We seek the pressure at which Pb3SeO6 (Cmcm) has a minimum direct gap of 3.10 eV, within 0.02 eV. The calculations use HSE06@PBE in GPAW. Before these calculations, the structures had been relaxed with r2SCAN+rVV10. Only the following settings can be computed: 0, 1.5, 3 and 6 GPa.

The first run is at 0 GPa. It gives 3.24 eV.

An extreme setting was tried first. The value there is too high. Only one direction is left open. Setting 3 GPa is run next. It yields 2.96 eV.

Draw a straight line through the last two points. It meets the target near 1.5 GPa. At 1.5 GPa, the closest setting, we get 3.09 eV.

The target of 3.10 eV is met within the tolerance. The search stops here.